For MoSeS (P-3m1), we want the strain along [11-20] under uniaxial stress that gives a band gap of 1.06 eV within 0.01 eV. Calculations with HSE06@PBE in GPAW 26.7.0 settle this. The structures used here come from an earlier relaxation with r2SCAN+D3(BJ). We can run the calculations at -1.5, -1, -0.5 and 0 %, and at no other settings.

We start at −1 % and obtain 1.15 eV. This is too high, and one run does not tell us which way to go. A second run at 0 % gives 1.06 eV. This meets the target of 1.06 eV within the tolerance, so no further runs are needed. In total the search took two runs.